## Matching a wanted formation energy across crystals that contain zirconium

Calculations with LDA in Quantum ESPRESSO, one candidate at a time, look for a formation energy of -2.14 eV/atom within 0.10 eV/atom among 8 crystals that contain zirconium.

Earlier calculations give the mean nearest-neighbour distance of each candidate:

\begin{tabular}{lr}
\hline
candidate & mean nearest-neighbour distance (Å) \\
\hline
Sr2ZrHfS4O2 (C2/m) & 2.35 \\
ZrPtGe (half-Heusler) & 2.64 \\
ZrTiN2 (P-6m2) & 2.16 \\
SrZrO3 (Amm2) & 2.13 \\
ZrTa3Si4 (Pmm2) & 2.62 \\
ZrHfN2 (R-3m) & 2.23 \\
ZrHfO4 (Pmmn) & 2.06 \\
ZrHf2Nb3N6 (P3m1) & 2.20 \\
\hline
\end{tabular}

Among crystals that contain zirconium, those with a larger mean nearest-neighbour distance have mostly had a higher formation energy in earlier results, which guides the search. ZrHfO4 first. Its formation energy comes out as -3.90 eV/atom. Below the target, so a larger mean nearest-neighbour distance is tried next. ZrHfN2, at 2.23 Å, gives -2.20 eV/atom. Close enough to -2.14 eV/atom, so this is the crystal sought.